## Screening crystals that contain zinc for a given density

Using BLYP+D3(BJ) in VASP, calculate the density of 8 crystals that contain zinc one by one until one comes to 5.69 g/cm³ within 0.10 g/cm³.

Known mean atomic mass for all candidates:

<table>
<tr><th>candidate</th><th>structure</th><th>mean atomic mass (u)</th></tr>
<tr><td>Mg2ZnP2</td><td>P3m1</td><td>35.19</td></tr>
<tr><td>MgZn2O3</td><td>P-3m1</td><td>33.84</td></tr>
<tr><td>ZnSe</td><td>P4/nmm</td><td>72.18</td></tr>
<tr><td>ZnO</td><td>wurtzite</td><td>40.69</td></tr>
<tr><td>ZnS</td><td>zinc blende</td><td>48.72</td></tr>
<tr><td>ZnPt3</td><td>Cu3Au type</td><td>162.66</td></tr>
<tr><td>NaLiZnS2</td><td>P3m1</td><td>31.89</td></tr>
<tr><td>ZnS</td><td>P6_3mc</td><td>48.72</td></tr>
</table>

Earlier results for crystals that contain zinc show that those with a higher mean atomic mass mostly have a higher density. Used this to choose the next candidate.

For ZnS (zinc blende), taken first, the calculated density is 4.14 g/cm³. That is below the target. Moved to a higher mean atomic mass with ZnSe, at 72.18 u. Result: 5.66 g/cm³. This is the crystal sought (target 5.69 g/cm³). Search stopped after two runs.